Among 16 films that contain indium, one with an ionisation energy of 4.56 eV, within 0.05 eV, is to be found. Candidates are calculated one at a time with PBE in Quantum ESPRESSO. Known band gap of the candidates, from previous calculations:

| candidate | crystal structure | film | band gap (eV) |
|---|---|---|---|
| Al2InP3(100) | Cmc2_1 | 12.0 Å | 1.79 |
| YInP2(11-20) | R-3m | 4.0 Å | 1.12 |
| ScZnInO4(11-20) | R3m | 6.9 Å | 1.79 |
| In2O3(10-11) | R-3c | 4.6 Å | 1.06 |
| In5Sb3As2(100) | I-4m2 | 6.9 Å | 0.28 |
| GaIn2Sb3(100) | I-4m2 | 9.2 Å | 0.49 |
| Ga2In3AsP4(11-20) | R3m | 4.1 Å | 1.79 |
| GaInSbAs(11-20) | P3m1 | 8.7 Å | 0.96 |
| Al2In3Sb3As2(11-20) | R3m | 8.9 Å | 0.97 |
| Ga2InN3(010) | Cm | 15.0 Å | 0.72 |
| MgGaInO4(11-20) | R3m | 8.5 Å | 1.68 |
| AlInP2(11-20) | R3m | 6.1 Å | 0.67 |
| InSbTe3(010) | Cc | 16.3 Å | 0.67 |
| AlGa2InAs4(11-20) | R3m | 4.1 Å | 1.69 |
| YSc3Al2In3N9(010) | – | 7 Å, Al at the surface | 0.78 |
| Al2InN3(11-20) | P3m1 | 6.5 Å | 1.22 |

Among films that contain indium, a larger band gap has mostly gone with a higher ionisation energy in earlier results. The choice is guided by this.

The first candidate is Al2In3Sb3As2(11-20), with an ionisation energy of 4.84 eV. The value lies above the target. A smaller band gap is therefore sought, and AlInP2(11-20), at 0.67 eV, gives 5.45 eV. The result for AlInP2(11-20) moved away from the target, against the rule of thumb. So the band gap is not all that counts. The search continues. To bring the result down, In5Sb3As2(100) is calculated next, with a smaller band gap of 0.28 eV. It gives 4.61 eV. This crystal meets the target. The search was completed in three runs.